Among 11 crystals of space group P3m1 that contain nitrogen, I looked for one with a minimum direct gap of 1.36 eV, within 0.08 eV. I calculated the minimum direct gap with AM05 in VASP, one candidate at a time. The structures used here had already been relaxed with PBEsol. For all candidates the mean atomic mass was known beforehand, as listed here.

| candidate | mean atomic mass (u) |
|---|---|
| Y3Ga2InN6 | 50.42 |
| Al3Ga2InN6 | 34.94 |
| ScAl2GaN4 | 28.08 |
| ScAl2N3 | 23.49 |
| Al2GaBN4 | 23.82 |
| Al2GaInN4 | 36.82 |
| Al5Ga5C6N2 | 32.42 |
| ScAlInN3 | 38.13 |
| ScGaN2 | 35.67 |
| Sc3Ga2InN6 | 39.43 |
| GaInN2 | 53.14 |

In my earlier results for crystals of space group P3m1 that contain nitrogen, those with a higher mean atomic mass mostly have a smaller minimum direct gap. I used this to guide the choice, but only within crystals of space group P3m1 that contain nitrogen.

First I calculated ScAlInN3 and got 2.19 eV.

To bring the value down, I turned to a crystal with a higher mean atomic mass. That was Y3Ga2InN6, at 50.42 u, which gave 1.03 eV.

The result was below the target, so the next run was Sc3Ga2InN6, with its lower mean atomic mass of 39.43 u. It gave 1.34 eV.

With this result within the tolerance, the search is over after three runs, and this is the crystal I was after.